## Finding the thickness of a film with (001) faces that gives VNi2 (Immm) the density of states near the Fermi level we want

We want to find the thickness of a film with (001) faces at which VNi2 (Immm) has a density of states near the Fermi level of 1.210 states/eV per atom, give or take 0.040 states/eV per atom. To get there, we run WC in SIESTA 5.4.2. Keep in mind that the choices are 3.8, 7.5, 11.3 and 15 Å. We can't do a run at any other setting.

At 7.5 Å, the result is 1.409 states/eV per atom. We're over the target. To see which way things go, we try 15 Å, and that gives 1.085 states/eV per atom. The target lies between the results at 7.5 Å and 15 Å, so we try 11.3 Å, which sits between them. It gives 1.196 states/eV per atom. This is close enough to 1.210 states/eV per atom, within the tolerance, so the search is done after three runs.